Searching crystals of two elements for one with a wanted Fermi velocity

The question was which of 10 crystals of two elements comes to a Fermi velocity of 2.918 ×10⁵ m/s, within 0.030 ×10⁵ m/s. I calculated the Fermi velocity one candidate at a time with revPBE in VASP. The crystal structures themselves had been relaxed beforehand with PBE. The table below lists the mean atomic mass of each candidate, which was already known.

| candidate | mean atomic mass (u) |
|---|---|
| FeSi (rock salt) | 42.0 |
| FeNi (C2/m) | 57.3 |
| VO2 (fluorite) | 27.6 |
| Co3Rh (P-6m2) | 69.9 |
| NiPt (P4/mmm) | 126.9 |
| Co3Rh (Cu3Au type) | 69.9 |
| WMo3 (P4/mmm) | 117.9 |
| NiCu (R-3m) | 61.1 |
| Fe3Pt (Cu3Au type) | 90.7 |
| Ni2Pd (P-3m1) | 74.6 |

In earlier results for crystals of two elements, the ones with a higher mean atomic mass mostly have a higher Fermi velocity too, so I picked candidates with that in mind. The search began with Ni2Pd, at 2.502 ×10⁵ m/s. The value fell short, so I went on to Fe3Pt, whose mean atomic mass of 90.7 u is higher. It came out at 2.902 ×10⁵ m/s. That matches 2.918 ×10⁵ m/s, so this crystal is the one the search was after.